For GaInSbAs (Pmm2), the pressure is varied until the lattice parameter c comes to 6.097 Å within 0.010 Å. Runs use UPET with PET-OMat-S. Each run must use one of the following settings: 0, 1.5, 3, 4.5 and 6 GPa.

The first run, at 0 GPa, gives 6.222 Å.

It is known that pressure usually shortens the lattice parameters. As the value so far is too high, 3 GPa is chosen next and yields 6.103 Å. This is within the tolerance, so the search ends.